To find which of 10 films with (010) faces reaches an ionisation energy of 6.753 eV within 0.100 eV, the ionisation energy is calculated for one candidate after another with TASK in VASP. Geometries were taken from a prior relaxation with HSE06.

From earlier calculations, the band gap values are as follows.

| candidate | crystal structure | film | band gap (eV) |
|---|---|---|---|
| Al4Sb2AsP(010) | Cm | 10.4 Å | 1.367 |
| Sr2MgSb2(010) | Cmc2_1 | 8.8 Å | 1.909 |
| CdGeN2(010) | Pna2_1 | 13.7 Å | 1.953 |
| GaHO2(010) | Pnma | 7.4 Å | 4.395 |
| MgSn2Pb2Se5(010) | Imm2 | 12.0 Å | 1.562 |
| Cd4HgTe4Se(010) | Imm2 | 11.4 Å | 1.556 |
| NbAlO4(010) | P2_12_12 | 4.9 Å | 3.762 |
| Mg2CdSe3(010) | Cc | 6.3 Å | 3.791 |
| Al4GaAsP4(010) | Cm | 7.8 Å | 2.151 |
| InAlN2(010) | Pna2_1 | 10.0 Å | 2.429 |

In earlier results for films with (010) faces, the ionisation energy is mostly higher when the band gap is larger. This is used to choose the next candidate.

Starting with InAlN2(010) gives an ionisation energy of 5.502 eV.

This is too low, so the next candidate has a larger band gap: NbAlO4(010), with 3.762 eV. It gives 6.704 eV.

It matches the target of 6.753 eV. Search complete after two runs.